To find the crystal among 8 crystals that contain nitrogen whose effective electron mass is 0.16 mₑ, within 0.03 mₑ, the candidates were calculated one by one with GPAW at the TASK level. The crystal structures used here had already been relaxed with PBE before these calculations were carried out.

For each of the candidates, the band gap had already been calculated previously, and the values are listed below.

| candidate | band gap (eV) |
|---|---|
| GaAlN2 (P3m1) | 4.01 |
| MgCN2 (R-3m) | 5.26 |
| GaAlN2 (P-4m2) | 3.94 |
| Zr3Si3N8 (R3) | 3.38 |
| Zr3Sn3N8 (R3) | 1.99 |
| AlGa2In2N5 (C222_1) | 1.51 |
| ZnSiN2 (R3m) | 1.63 |
| SrCN2 (R-3m) | 5.81 |

Previous results for crystals that contain nitrogen reveal a tendency for a larger band gap to accompany a larger effective electron mass, and the candidates were chosen with this in mind.

Starting with SrCN2, the effective electron mass comes out as 0.83 mₑ.

This is too high, so the next candidate should have a smaller band gap: Zr3Si3N8, with a band gap of 3.38 eV, which gives 0.94 mₑ.

The value for Zr3Si3N8 moved away from the target instead of toward it, so the band gap is not the whole story, and further candidates were tried. Because the last result is too high, AlGa2In2N5 was taken next, as its band gap of 1.51 eV is smaller, and the calculation gives 0.17 mₑ.

This is close enough to the target of 0.16 mₑ, so this crystal is the one that was sought, found after three runs.